Here we have 10 crystals of space group R32, and we look for one with a minimum direct gap of 2.46 eV, within 0.20 eV. The minimum direct gap is calculated for one candidate at a time with PBE in Quantum ESPRESSO. The crystal structures themselves come from an earlier relaxation with PBEsol, a separate method. We already have the mean atomic mass for all candidates, as listed here:

| candidate | mean atomic mass (u) |
|---|---|
| SrHfGa2O6 | 50 |
| KLiBi2O6 | 56 |
| YAlS3 | 42 |
| LaLuAl2O6 | 46 |
| MgSiO3 | 20 |
| YAlSe3 | 71 |
| GaInO3 | 47 |
| YAlO3 | 33 |
| Lu2YScO6 | 58 |
| AlGaO3 | 29 |

To choose well, we use what earlier results show for crystals of space group R32, namely that a higher mean atomic mass mostly comes with a smaller minimum direct gap.

The first candidate is MgSiO3, which gives 5.41 eV. Too high. So we look for a higher mean atomic mass and choose LaLuAl2O6, at 46 u. Its result is 5.05 eV. To bring the value down, we go to a crystal with a higher mean atomic mass: YAlSe3, at 71 u. This gives 1.20 eV. If we draw a straight line through the last two results, the target falls at a mean atomic mass of about 63 u. The closest remaining candidate is Lu2YScO6 (58 u), which gives 3.60 eV. This search ends without finding the crystal we wanted. According to the results so far and the rule we used to choose candidates, its mean atomic mass should lie between 58 u and 71 u. None of the untried candidates has a mean atomic mass in that range. Over all four runs, the closest result was the one for Lu2YScO6, at 3.60 eV.